For FeCo6Pt7 (P4/mmm), we ask which biaxial strain in the (001) plane gives a density of 15.58 g/cm³, with a tolerance of 0.01 g/cm³, and answer it with PBE runs in the unnamed code. Runs can be performed at -1.5, -1, -0.5 and 0 %, but not at any intermediate setting.

A first run at 0 % gives 15.47 g/cm³. The result so far is too low. Since stretching a crystal usually lowers its density, we move to −0.5 %, which gives 15.54 g/cm³. The last two runs suggest, on a straight line, a setting of about −0.79 %. We use −1 % and get 15.61 g/cm³. The target of 15.58 g/cm³ lies between the results for −1 % and −0.5 %, which are neighbouring settings, but neither is within the tolerance. The closest is −1 %, with 15.61 g/cm³. A straight line between the two results reaches the target at about −0.79 %.

Here is the full list of runs, in the same order as they were made.

\begin{tabular}{lr}
\hline
strain (\%) & density (g/cm³) \\
\hline
0 & 15.47 \\
-0.5 & 15.54 \\
-1 & 15.61 \\
\hline
\end{tabular}